We seek the biaxial strain in the (110) plane for which the volume per atom of SiGe (zinc blende) equals 21.4 Å³ within 0.1 Å³. The calculations are done with LDA using VASP 6.6.1. Runs were possible only at the settings -1, 0, +1 and +2 %.

The first run, at 0 %, gives 21.1 Å³.

The value obtained so far is too low. Since stretching a crystal usually gives it more volume, the search moves to +1 %. This run gives 21.4 Å³.

The tolerance is met, and the search stops after two runs.